The question is which biaxial strain in the (110) plane brings the mean nearest-neighbour distance of SiC (zinc blende) to 1.8902 Å, within 0.0007 Å. Calculations with PBE+D3(BJ) in CP2K answer it. Runs are possible only at 0, +0.75, +1.5 and +2.25 %.

Starting at 0 % yields 1.8809 Å.

The value so far is too low. It is known that stretching a crystal usually moves its atoms apart. This points to +0.75 %. The run there gave 1.8854 Å.

The linear estimate from the last two runs is about +1.55 %. The closest setting on offer is +1.5 %. The result is 1.8899 Å.

The value falls inside the tolerance. The search took three runs in all.

The table lists every run described above, in the order made.

<table>
<tr><th>strain (%)</th><th>mean nearest-neighbour distance (Å)</th></tr>
<tr><td>0</td><td>1.8809</td></tr>
<tr><td>0.75</td><td>1.8854</td></tr>
<tr><td>1.5</td><td>1.8899</td></tr>
</table>